# A worked search: matching a target formation energy among crystals that contain vanadium

The task is to pick, from 11 crystals that contain vanadium, the one whose formation energy is -2.5090 eV/atom within 0.1000 eV/atom. We work through the candidates one by one, using PBE in VASP. The table below lists the mean nearest-neighbour distance of each candidate, taken from earlier calculations.

| candidate | mean nearest-neighbour distance (Å) |
|---|---|
| VMo2Si5Ge (I4mm) | 2.5997 |
| NbV (Cmmm) | 2.6710 |
| TiV2WO8 (Pm) | 1.9209 |
| HfV2Co2 (I4/mmm) | 2.4253 |
| VRe3P4 (Pmm2) | 2.4012 |
| VN (wurtzite) | 1.8680 |
| NbVO4 (I4_1md) | 1.9659 |
| TaNbV2N4 (Pm) | 2.1123 |
| TiTaVC2 (R3m) | 2.1178 |
| VBi2SbO8 (I-4) | 1.9315 |
| Hf2NbVSi4 (Pmmm) | 2.6311 |

Among crystals that contain vanadium, earlier results show that the formation energy is mostly higher when the mean nearest-neighbour distance is larger. This guides our choice of candidate.

Starting with VMo2Si5Ge, we get a formation energy of -0.4068 eV/atom. We are above the target, so we go to TiV2WO8, whose mean nearest-neighbour distance of 1.9209 Å is smaller. This gives -2.4390 eV/atom. This is within the tolerance of the target, so this crystal is the one we were looking for.